For Zn2CdHgS4 (P3m1), the mean nearest-neighbour distance is to be brought to 2.4242 Å, within 0.0010 Å, by varying the biaxial strain in the (0001) plane. Calculations with SevenNet-0 in SevenNet 0.13.0 supply the values. Calculations are available only at -1.2, 0, +1.2 and +2.4 %.

The search begins at 0 %, which gives 2.4151 Å. So far the result is too low. It is known that stretching a crystal usually moves its atoms apart. The search therefore moves to +2.4 %, which gives 2.4329 Å. A straight line through the last two runs reaches the target at about +1.2 %. The nearest available setting is +1.2 %, which gives 2.4240 Å. This is within the tolerance, and the search ends.

The table gives every run in order of execution.

| strain (%) | mean nearest-neighbour distance (Å) |
|---|---|
| 0 | 2.4151 |
| 2.4 | 2.4329 |
| 1.2 | 2.4240 |